## Tuning the effective hole mass of Mg2SiSnN4 (I-4) through the strain along [001] under uniaxial stress

This section searches for the strain along [001] under uniaxial stress at which Mg2SiSnN4 (I-4) has an effective hole mass of 1.027 mₑ, within 0.005 mₑ. The runs use LDA in VASP. All structures were first relaxed with PBE, and these relaxed structures were used here. Results are available for -1.6, -0.8, 0, +0.8 and +1.6 %, and nowhere in between.

First, at 0 %: 1.072 mₑ.

At this point the value is too high. To find out which way to go, a run at +1.6 % is added, and it gives 1.121 mₑ.

Following a straight line through the last two points, the target should be reached near −1.47 %. At −1.6 %, the closest available setting, the result is 1.029 mₑ.

This is within the tolerance, so the search ends here.

Below is a record of each run described so far, listed in the order in which it was carried out.

| strain (%) | hole mass (mₑ) |
|---|---|
| 0 | 1.072 |
| 1.6 | 1.121 |
| −1.6 | 1.029 |